Calculations with LDA in SIESTA 5.4.2 are used to identify which of 11 crystals that contain gallium reaches a minimum direct gap of 0.40 eV, within 0.10 eV. The candidates are treated one at a time. Before these calculations, the structures were relaxed with a different method, PBEsol.

The mean atomic mass is already known for each candidate and is listed in the following table.

| candidate | mean atomic mass (u) |
|---|---|
| GaN (rock salt) | 41.87 |
| Ga5InN6 (R3) | 45.62 |
| AlGaInN3 (P3m1) | 42.26 |
| Al2GaAs2P (P3m1) | 50.75 |
| Al2GaInO6 (Cm) | 33.45 |
| TaGaO4 (P2/c) | 52.44 |
| Ga2InN3 (Cmc2_1) | 49.38 |
| Al4GaSb5 (R3m) | 78.65 |
| GaInO3 (C2/m) | 46.51 |
| Al2GaBAs4 (Cm) | 54.27 |
| Y3Al4GaO12 (R3) | 31.82 |

Among crystals that contain gallium, previous calculations indicate that a higher mean atomic mass usually goes with a smaller minimum direct gap. This trend informs which candidate to examine next.

Calculated first, Al2GaInO6 has a minimum direct gap of 2.74 eV.

With the value above the target, Al2GaBAs4 is chosen for its higher mean atomic mass of 54.27 u. Its result is 0.35 eV.

This crystal fulfils the requirement, and no further candidates need to be examined.